## Searching crystals that contain hafnium for a target minimum direct gap

We want a crystal with a minimum direct gap of 1.162 eV, give or take 0.090 eV, from a set of 9 crystals that contain hafnium. Each candidate gets its own PBEsol calculation in Quantum ESPRESSO 7.5.

For reference, the table below gives the formation energy of the candidates, taken from earlier calculations.

```
candidate   structure  formation energy (eV/atom)
Hf3TiO8         I-42m                       -3.50
HfTiO4         I4_1/a                       -3.39
HfSiN2O            Cc                       -1.94
BaSrZrHfO6      F-43m                       -3.41
Hf2SiN4         I-42d                       -1.54
HfAg4Se2S2    P-42_1m                       -0.47
Hf2InCuO6          R3                       -2.50
Hf3Ti2O10      I4/mmm                       -3.28
HfSi4GeN8         I-4                       -1.02
```

For crystals that contain hafnium, the formation energy and the minimum direct gap have mostly moved in opposite directions in earlier results. So we pick candidates with that in mind.

For HfSi4GeN8, the first candidate, the calculation gives 2.513 eV. The last result sits above the target. Next comes HfAg4Se2S2, with its higher formation energy of -0.47 eV/atom, and it gives 1.186 eV. Found it after two runs. The search ends.